On the choice of pressure for a specified volume per atom in Th2BiN2 (I4/mmm)

Calculations with optB86b-vdW, carried out in VASP 6.6.1, are used to find the pressure at which Th2BiN2 (I4/mmm) has a volume per atom of 22.3 Å³, to within 0.1 Å³. At settings other than 0, 1, 2 and 4 GPa, no runs could be done.

The search begins at 1 GPa, where the result is 22.7 Å³. It is known that pressure lowers the volume per atom. With the current value too high, the search therefore moves to 2 GPa, where the result is 22.4 Å³. With this value the tolerance is met, and the search is complete.